Among 15 crystals of space group R3m, I want the one whose effective hole mass comes to 0.979 mₑ within 0.040 mₑ. The effective hole mass is calculated with r2SCAN in VASP 6.6.1, candidate by candidate. For each candidate the minimum direct gap is already known from earlier calculations, as follows.

```
candidate    minimum direct gap (eV)
Ti4NiPt3Ge4                      1.3
Al4CdAs4S                        2.1
B2PN                             1.6
Al3InSb2P2                       0.9
Sc2Al2In3N7                      2.5
Al2Ga2InP5                       1.6
ZnHg2PbTe4                       0.5
Al3GaInP5                        1.7
LuScO3                           3.8
VCu3SeS3                         1.5
Zn3GaInO6                        0.9
KYBr2Cl2                         4.6
CdPbSeS                          1.7
RbYBr2Cl2                        4.6
ScInN2                           1.7
```

For crystals of space group R3m, earlier results suggest that the effective hole mass is mostly larger where the minimum direct gap is larger. I pick candidates on that basis.

First candidate: Al4CdAs4S. Its effective hole mass comes out as 0.327 mₑ. Below target, so I go to KYBr2Cl2, with a larger minimum direct gap of 4.6 eV, and get 1.180 mₑ. Linear estimate: a minimum direct gap of about 4.0 eV. Among the remaining crystals LuScO3 comes closest at 3.8 eV. It gives 0.970 mₑ. It matches 0.979 mₑ within the tolerance, so this is the crystal I wanted.